Calculations with rev-vdW-DF2, run in CP2K, are used here to find which of 11 crystals of three elements has a density of states near the Fermi level of 0.510 states/eV per atom, within a tolerance of 0.010 states/eV per atom, testing one candidate at a time. Before these calculations, each structure was relaxed with another method, r2SCAN+rVV10.

To guide the choice, the table below gives the mean atomic mass of each candidate, which is known in advance.

| candidate | structure | mean atomic mass (u) |
|---|---|---|
| WSeS | P6_3mc | 98 |
| TiSi2C3 | P3m1 | 23 |
| PtWSe4 | P2/m | 116 |
| WSnTe4 | P3m1 | 135 |
| Ti2TaSe6 | C2/m | 83 |
| Si2GeC3 | P3m1 | 27 |
| TaSi2C3 | P3m1 | 46 |
| NbPtSe4 | P2/m | 101 |
| Re2TeSe3 | P3m1 | 123 |
| Si2SnC3 | P3m1 | 35 |
| HfWSe4 | P3m1 | 113 |

In earlier results for crystals of three elements, the mean atomic mass and the density of states near the Fermi level have mostly risen together, so that a higher mean atomic mass meant a higher density of states near the Fermi level. The search follows this trend.

First in line is Re2TeSe3, with a result of 1.045 states/eV per atom. This is too high, so the next candidate should have a lower mean atomic mass: TiSi2C3, with 23 u. It gives 0.506 states/eV per atom. That result lies within the tolerance, which makes this crystal the one being sought. The search ends after two runs.